Which biaxial strain in the (001) plane sets the strain normal to the plane of MoB (Cmcm) to a given value

Calculations with PBEsol in the unnamed plane-wave code were used to find the biaxial strain in the (001) plane at which the strain normal to the plane of MoB (Cmcm) is 0.5 %, within 0.1 %. Only -1.6, -0.8, +0.8 and +1.6 % can be run, and nothing in between.

At -1.6 % the result is 1.2 %.
The value so far is too high. Since a crystal that is stretched in a plane usually gets thinner across it, the next setting to try is -0.8 %, which gives 0.6 %.
The target was 0.5 %, and this result is within the tolerance, which ends the search.